# Candidates for a given bulk modulus among crystals of space group Cmcm

Among 9 crystals of space group Cmcm, a crystal with a bulk modulus of 108 GPa, within 3 GPa, is sought. Candidates are calculated one after the other with PET-OMat-S+D3(BJ) in UPET 0.3.1. Earlier calculations provide the mean nearest-neighbour distance of every candidate, as shown below.

| candidate | mean nearest-neighbour distance (Å) |
|---|---|
| SrBiClO2 | 2.48 |
| SrBiIO2 | 2.54 |
| WMo3S8 | 2.40 |
| BaSe3 | 2.61 |
| SrBiBrO2 | 2.50 |
| NbCrO4 | 1.89 |
| YScInN3 | 2.28 |
| MgVO3 | 1.85 |
| CrSbO4 | 1.92 |

Earlier results for crystals of space group Cmcm show that those with a larger mean nearest-neighbour distance mostly have a lower bulk modulus. This trend is used to guide the choice of candidates.

A first calculation was made for BaSe3, giving 21 GPa.

The value is too low. The search moves to a smaller mean nearest-neighbour distance. For CrSbO4, with 1.92 Å, the result is 84 GPa.

Since the result was too low, MgVO3 was chosen next for its smaller mean nearest-neighbour distance of 1.85 Å. A value of 113 GPa was obtained.

Drawing a straight line through the last two results gives a mean nearest-neighbour distance of about 1.86 Å for the target. Among those left, NbCrO4 (1.89 Å) is nearest, and it yielded 88 GPa.

At this stage the search is considered complete, with no crystal found. The results so far, read together with the search rule, point to a mean nearest-neighbour distance between 1.85 Å and 1.89 Å. No untried candidate is located in that range. Of all the results, the one for MgVO3 came closest, at 113 GPa. The total effort amounted to four runs.